Goal: pick, from 17 crystals that contain scandium, a crystal with a band gap of 3.88 eV within 0.20 eV. The band gap comes from PBEsol runs in Quantum ESPRESSO, one candidate at a time.

Below, the table shows the mean atomic mass already available for all candidates.

```
candidate            mean atomic mass (u)
Sc2SO2 (P6_3/mmc)                      31
ScInN2 (Pmm2)                          47
Sc2GaInSi4O14 (C2)                     28
Sc2Ge2O7 (C2/c)                        32
Sc5Sb2N7 (I-4m2)                       40
ScCo2Si2 (I4/mmm)                      44
ScGeSbTe4 (I-4m2)                     107
Sc2NiSnO6 (P-6m2)                      36
Sc3InN4 (Pm-3m)                        38
Y2ScAlN4 (P2/m)                        38
Sc3InBN5 (I4mm)                        33
ScNbO4 (P2/c)                          34
YScAl2O6 (R32)                         28
Sc6Al4GaInN12 (P-1)                    30
YSc2 (R-3m)                            60
Y2ScAlGa4N8 (C2/m)                     40
Sc2Al2GaP5 (Imm2)                      37
```

Earlier results for crystals that contain scandium show that a higher mean atomic mass mostly goes with a smaller band gap. This guides the choice of the next candidate.

1. The first calculation, for ScCo2Si2, returns a band gap of 0.00 eV.
2. Below target. Next comes Sc2GaInSi4O14, with a lower mean atomic mass (28 u), and the result is 3.87 eV.

The result lies within the tolerance, so this is the crystal we look for, found after two runs.